Using PET-OMat-S in UPET, we searched for the share of Si replaced by Sn that brings the volume per atom of Si5GeN8 (Pm) to 11.826 Å³, with a tolerance of 0.300 Å³. The set of settings we were able to run comprises 0, 20, 60, 80 and 100 % and nothing else.

The search opened with a run at 80 %, which gave 15.189 Å³. The result lay too high. To learn which way to move, we ran a second calculation at 20 %, giving 11.867 Å³. Since this is within the tolerance, the search was complete.